The task is to find a crystal with an electron affinity of 2.9 eV, within 0.1 eV, among 15 films with (11-20) faces. Each candidate is calculated separately with SCAN in GPAW 26.7.0. The calculations start from structures relaxed with another method, PBEsol. Earlier calculations give the band gap of every candidate. These values are collected in the following table.

```
candidate,crystal structure,film,band gap (eV)
LiGaGe(11-20),P6_3mc,4.2 Å,0.200
Cd2SeS(11-20),P3m1,8.4 Å,2.098
Al2GaAs3(11-20),P3m1,6.0 Å,0.431
Si2Ge(11-20),P-3m1,"3.9 Å, H-capped",2.336
AlGaSbP(11-20),P3m1,12.3 Å,0.934
Ga2AsP(11-20),R3m,3.9 Å,1.932
Si5Sn(11-20),P3m1,"5.9 Å, H-capped",1.718
AlGa2As2P(11-20),P3m1,7.9 Å,1.332
GaTlAsP(11-20),R3m,6.2 Å,0.548
Al2GaAs2P(11-20),P3m1,7.9 Å,1.406
GaBP2(11-20),P3m1,5.2 Å,0.229
GeTe(11-20),R3m,12.5 Å,0.575
Al2GaAsP2(11-20),P3m1,3.9 Å,2.272
AlBPN(11-20),R3m,9.5 Å,1.354
GaBAs2(11-20),R3m,7.4 Å,0.842
```

Among films with (11-20) faces, a larger band gap has in earlier results mostly gone together with a smaller electron affinity. The search draws on this tendency.

Starting with Ga2AsP(11-20), we obtain 3.7 eV.

The result exceeds the target. We therefore turn to Si2Ge(11-20), whose band gap of 2.336 eV is larger. Its value is 2.9 eV.

This meets the target of 2.9 eV within the tolerance. The crystal sought has been found after two runs.